# Going through point defects in crystals that contain nitrogen to hit a chosen maximum gap near the Fermi level

Here we have 12 point defects in crystals that contain nitrogen, and we want the one whose maximum gap near the Fermi level is 0.403 eV, within 0.100 eV. We'll compute maximum gap near the Fermi level candidate by candidate with PBEsol in Quantum ESPRESSO.

Earlier calculations give us the change in volume per atom for each candidate, listed here:

| candidate | crystal structure | defect | change in volume (%) |
|---|---|---|---|
| LaBN2 | P-1 | O-doped, cell of 24 atoms | -0.15 |
| SrZnNF | P4/nmm | 12.5% La | 0.54 |
| SiGeN2O | P2_1 | 16.7% B | -2.54 |
| Y2AlGaN4 | P2/m | Pb-doped, cell of 32 atoms | 2.65 |
| GaAlN2 | Pmn2_1 | Zn-doped, cell of 32 atoms | 0.20 |
| CaGeN2 | I-42d | Ga-doped, cell of 32 atoms | -0.14 |
| Ga3InN4 | Pmn2_1 | 16.7% Sn | 5.41 |
| Al2Ga2InN5 | Cm | 20% C | 2.76 |
| Al3NO3 | R-3m | C-doped, cell of 28 atoms | 1.36 |
| Al5GaN6 | P3m1 | 5% Si | 0.07 |
| BN | zinc blende | O-doped, cell of 54 atoms | 0.34 |
| ScGaN2 | R-3m | Cd-doped, cell of 28 atoms | 1.27 |

Here's a helpful pattern: among point defects in crystals that contain nitrogen, the change in volume per atom and the maximum gap near the Fermi level tend to move in opposite directions. A larger change in volume per atom mostly means a smaller maximum gap near the Fermi level.

First up is Zn-doped GaAlN2: 2.743 eV. The value being too high, the search turns to Ga3InN4 with 16.7% Sn, which has a larger change in volume per atom (5.41 %). Its calculated value is 0.392 eV. That's within the tolerance of the target, so we have found our crystal.